### Y2TeO6 (R-3): adjusting thickness of a film with (10-11) faces to reach a given mean nearest-neighbour distance

We looked for the thickness of a film with (10-11) faces that brings the mean nearest-neighbour distance of Y2TeO6 (R-3) to 1.9917 Å (tolerance 0.0004 Å), calculating with MACE-MPA-0 in MACE. We can carry out calculations at 4.9, 9.8, 14.7 and 19.5 Å, and at no other settings.

We started at 4.9 Å, which gives 1.9830 Å. The opening run used the end setting and fell short. Only one side of the range is left to try, so the next run uses 14.7 Å, giving 1.9903 Å. The result moved towards the target without reaching it. Going further, to 19.5 Å, gives 1.9918 Å. That is within the tolerance of the target, so the search stops here.